Using PBEsol in the unnamed code, the thickness of a film with (110) faces was adjusted from run to run to bring the mean nearest-neighbour distance of GaCuSe2 (I-42d) to 2.3605 Å, within 0.0008 Å. The available settings are limited to 5.9, 9.8, 13.8 and 17.7 Å.

The search begins at 5.9 Å, which yields 2.3574 Å.
An undershoot at the very first run, which used the outermost setting, leaves a single direction open. Moving one step in that direction, to 13.8 Å, gives 2.3678 Å.
The target lies between the results at 5.9 Å and 13.8 Å, so 9.8 Å, between the two, is tried next. It gives 2.3610 Å.
As this is close enough to the target of 2.3605 Å, no further runs were needed.